## Screening crystals that contain strontium for a target maximum atomic spin moment

Calculations with PBE in Quantum ESPRESSO 7.5 are made one candidate at a time to find which of 11 crystals that contain strontium has a maximum atomic spin moment of 0.6 μB, within 0.1 μB. Prior to these calculations, the structures were relaxed with PBEsol. The density of states near the Fermi level of each candidate is known from earlier calculations and is listed below.

```
candidate         structure  DOS within 0.2 eV of the Fermi level (states/eV per atom)
Sr2HfRuO6              I4/m                                                      0.266
Sr2NbRuO6            P4/mmm                                                      0.243
SrRuO3     cubic perovskite                                                      0.497
SrFeSnBi             I4/mmm                                                      1.052
Sr2VO4               I4/mmm                                                      0.318
BaSrCr2O6             Fm-3m                                                      0.735
Sr2RuBiO6            P4/mmm                                                      0.324
Sr2MgOsO6             Fm-3m                                                      0.356
Sr2RuSnO6              I4/m                                                      0.491
SrFePbBi             I4/mmm                                                      1.059
SrRu2PbO6              Imm2                                                      0.415
```

Among crystals that contain strontium, those with a higher density of states near the Fermi level have mostly had a larger maximum atomic spin moment in earlier results, and the search uses this as a guide.

The first candidate is Sr2MgOsO6, with a calculated maximum atomic spin moment of 0.8 μB. Since the value exceeds the target, a crystal with a lower density of states near the Fermi level is chosen next. This is Sr2HfRuO6, at 0.266 states/eV per atom, which gives 1.1 μB. With Sr2HfRuO6, the result moved away from the target instead of toward it. The density of states near the Fermi level evidently does not account for everything, and the search continues. Since the value exceeds the target, a crystal with a lower density of states near the Fermi level is chosen next. This is Sr2NbRuO6, at 0.243 states/eV per atom, which gives 0.7 μB. Sr2NbRuO6 meets the target with 0.7 μB, after three runs.